This section looks for a band gap of 1.89 eV among 12 crystals of space group Amm2, with a tolerance of 0.10 eV. Calculations use HSE06 in VASP and are done one by one. Before these calculations, all structures had been relaxed with r2SCAN. For each candidate, the mean atomic mass is known in advance. The values are:

```
candidate     mean atomic mass (u)
BaTi2PbO6                       54
Y4ZrHfO10                       49
AlAgSe2                         73
LiHf2FeO6                       52
KHf2FeO6                        55
NaHf2FeO6                       53
CdAu2GeSe4                     112
Al2In2BiP3                      73
CdCu2SnTeSe3                    90
Al2Ga2SbAs3                     67
BaTiO3                          47
Al3InAs4                        62
```

The choice is guided by earlier results for crystals of space group Amm2. In these, the band gap is mostly smaller where the mean atomic mass is higher.

1. Y4ZrHfO10 is calculated first. The band gap is 5.83 eV.
2. The value is above the target, so we pick a higher mean atomic mass. CdCu2SnTeSe3 has 90 u and gives 0.37 eV.
3. This is too low. A crystal with a lower mean atomic mass is next: AlAgSe2, with 73 u. It gives 0.00 eV.
4. AlAgSe2 did not follow the expected trend. Its result moved away from the target, so the mean atomic mass does not explain everything. The search continues. To bring the value up, a crystal with a lower mean atomic mass is chosen. This is NaHf2FeO6 (53 u), which gives 2.60 eV.
5. A linear estimate from the last two results gives a mean atomic mass of about 58 u. The closest remaining candidate is KHf2FeO6 (55 u), which gives 2.62 eV.
6. The result for KHf2FeO6 moved away from the target, against the rule of thumb. The mean atomic mass is not all that counts. The search continues. To bring the value down, a crystal with a higher mean atomic mass is chosen. This is Al3InAs4 (62 u), which gives 1.89 eV.

This meets the target of 1.89 eV. The search ends here.